Locating the strain along [100] under uniaxial stress at which La2CoO4 (I4/mmm) reached the desired volume per atom

The question was at which strain along [100] under uniaxial stress the volume per atom of La2CoO4 (I4/mmm) would reach 13.55 Å³, within 0.02 Å³. Calculations with PET-OMat-S in UPET 0.3.1 were used to answer it. No settings other than -2, -1, 0, +1 and +2 % could be used for the runs.

Starting at 0 %, the calculation gave 13.67 Å³.

The current result was too high. As stretching a crystal usually gives it more volume, the setting was moved to -2 %, where the value came out at 13.45 Å³.

By a linear estimate through the last two points, the target lay at about -1.1 %. At -1 %, the nearest setting that could be used, the result was 13.56 Å³.

It fell within the tolerance, so the search stopped at this point.